Which of 11 crystals of space group R3m has a minimum direct gap of 2.21 eV, within 0.10 eV? Candidates are run in turn with PBEsol in FLEUR. Prior to these calculations, all structures had been relaxed with LDA.

The mean atomic mass is already known for all candidates and is listed as follows.

| candidate | mean atomic mass (u) |
|---|---|
| GeS | 52.34 |
| CdPbSe2 | 119.39 |
| CaSnO3 | 41.36 |
| Pb4Te2SeS | 149.38 |
| MgHgSe2 | 95.71 |
| BaTiO3 | 46.64 |
| MgZnSe2 | 61.91 |
| RbKIBr | 82.84 |
| Sc2GaIn2N5 | 45.93 |
| CdPbTe2 | 143.70 |
| K2TaNbO6 | 44.80 |

Among crystals of space group R3m, a higher mean atomic mass has mostly gone with a smaller minimum direct gap in earlier results, and the search uses this to choose the next candidate.

The search begins with Sc2GaIn2N5, for which the result is 1.99 eV. Too low. Moving to a lower mean atomic mass, CaSnO3 (41.36 u) is calculated and yields 2.80 eV. Above target. The next candidate, K2TaNbO6, has a higher mean atomic mass of 44.80 u and returns 2.19 eV. This crystal meets the target, and no further candidates need to be checked.